Which of 10 crystals that contain silicon has a minimum direct gap of 5.59 eV, within 0.20 eV? The minimum direct gap is calculated with LAK in VASP, one candidate at a time. The calculations used structures previously relaxed with HSE06. Known mean atomic masses of the candidates:

| candidate | structure | mean atomic mass (u) |
|---|---|---|
| GaSiO3 | P-31m | 29 |
| InCuSi2O6 | R3 | 33 |
| SiPb6O8 | F-43m | 93 |
| Si5SnN8 | Pm | 27 |
| HfCd4SiO8 | P2/m | 56 |
| Si2N2O | Cmc2_1 | 20 |
| CdCu2SiTe4 | Ama2 | 97 |
| Cd4SiSnO8 | P2/m | 52 |
| BaSiF6 | R-3m | 35 |
| Si3Sn3N8 | Pm | 39 |

In earlier results for crystals that contain silicon, the minimum direct gap is mostly smaller where the mean atomic mass is higher. This was taken as a guide for the search among crystals that contain silicon.

The first candidate is SiPb6O8. Its minimum direct gap comes out as 2.83 eV.

This is too low, so a crystal with a lower mean atomic mass is taken next: HfCd4SiO8, with 56 u. It gives 2.07 eV.

Departure from the rule of thumb at HfCd4SiO8: the result moved away from the target. More than the mean atomic mass is involved. The search is continued. Since the result is too low, Si2N2O follows, its mean atomic mass being lower at 20 u. It gives 5.59 eV.

The crystal sought is therefore this one. No further candidates were examined.